Identifying which of the crystals that contain oxygen meets a set maximum zone-centre phonon frequency without LO shift

This search looked for a crystal among 16 crystals that contain oxygen whose maximum zone-centre phonon frequency without LO shift was 925.33 cm⁻¹ to within 20.00 cm⁻¹. Each candidate was calculated separately with MACE-MPA-0 in MACE 0.3.16. The following values of mean nearest-neighbour distance, one per candidate, came from earlier calculations.

```
candidate   structure  mean nearest-neighbour distance (Å)
BaSr2Nb3O9     P4/mmm                               2.2082
VCdO3            Cmmm                               1.9256
ZrHfGe2O8         I-4                               1.8557
La2AlFeO6       Fm-3m                               2.0736
SrCaHf2O6       I-42m                               2.1763
CaTiTeO2         P3m1                               2.2189
BAsO4             I-4                               1.5220
MgZnCdO3           Cm                               2.0258
K2TaBiO6        Fm-3m                               2.2053
KScNb2O6         Amm2                               2.0962
Ag3PO3            R3c                               1.9385
MgHfO3           Cmce                               2.0794
Na3TaNb2O9       Amm2                               2.0349
Mg4ZnO5          Immm                               2.1246
Na6Te5O          P31m                               2.6908
Ru3WO8           Cmmm                               1.9810
```

Candidates were picked using a trend seen in earlier results for crystals that contain oxygen, where those with a larger mean nearest-neighbour distance mostly showed a lower maximum zone-centre phonon frequency without LO shift.

The first candidate was Ag3PO3, with a maximum zone-centre phonon frequency without LO shift of 801.53 cm⁻¹.

Being too low, the value called for a crystal with a smaller mean nearest-neighbour distance. VCdO3, at 1.9256 Å, was chosen and gave 839.60 cm⁻¹.

The value was too low. The search moved to a smaller mean nearest-neighbour distance with ZrHfGe2O8 (1.8557 Å), which gave 728.91 cm⁻¹.

The result for ZrHfGe2O8 did not follow the rule of thumb and moved away from the target. Mean nearest-neighbour distance was evidently not all that mattered, and further candidates were calculated. Since the last result fell short of the target, BAsO4 was tried next, as its mean nearest-neighbour distance of 1.5220 Å was smaller. It gave 913.86 cm⁻¹.

The tolerance was met with this crystal, and the search ended.